**How the biaxial strain in the (001) plane controls the volume per atom of SrI2 (fluorite)**

Calculations with PBE+D3(BJ) in VASP are used to find a biaxial strain in the (001) plane for SrI2 (fluorite). At that setting, the volume per atom should equal 40.84 Å³ within 0.20 Å³. Calculations are available only at the following settings: -1.5, 0, +1.5 and +3 %.

We begin at 0 %. The result is 41.73 Å³. So far the result is too high. It is known that stretching a crystal usually gives it more volume. The search therefore moves to -1.5 %. The value there is 40.74 Å³. This is within the tolerance. No further run is needed.